**Density of states near the Fermi level among crystals that contain ruthenium**

The search looked for a density of states near the Fermi level of 0.917 states/eV per atom, within 0.030 states/eV per atom, among 14 crystals that contain ruthenium. Each candidate was calculated in turn in the unnamed plane-wave code at the r2SCAN+SOC level. The calculations used structures previously relaxed with r2SCAN.

The candidates are listed below with their known mean atomic mass.

| candidate | structure | mean atomic mass (u) |
|---|---|---|
| Al3Ru4Mo | I4/mmm | 73 |
| TaNbRuC | P-6m2 | 97 |
| Ru9Mo | P-6m2 | 101 |
| Al4CuRu | I422 | 45 |
| Ru2Mo | C2/m | 99 |
| Ru2W | I4/mmm | 129 |
| ZrRuAs | P-62m | 89 |
| Sc3AuRu2 | P4/mmm | 89 |
| Rh2Ru5 | C2/m | 102 |
| AlCuRu2 | Heusler | 73 |
| RuMo | WC type | 99 |
| PtRu3 | Imm2 | 125 |
| RuWN | I-4m2 | 100 |
| Ti4AlRu5 | P4/mmm | 72 |

The search was guided by a trend seen earlier for crystals that contain ruthenium: where the mean atomic mass was higher, the density of states near the Fermi level was mostly higher as well.

The calculation for Ru2W, the starting candidate, gave 1.168 states/eV per atom.

The value lay above the target, so Rh2Ru5, with a lower mean atomic mass (102 u), followed. It gave 1.019 states/eV per atom.

Too high. The search moved to a lower mean atomic mass and chose TaNbRuC, at 97 u, which gave 0.570 states/eV per atom.

To raise the value, Ru9Mo was calculated next, its mean atomic mass being 101 u and thus higher. The result was 0.823 states/eV per atom.

The search stopped at this point. Its guiding rule, applied to the results obtained so far, pointed to a mean atomic mass between 101 u and 102 u. No untried candidate had a mean atomic mass in that interval. The nearest value found was 0.823 states/eV per atom, for Ru9Mo.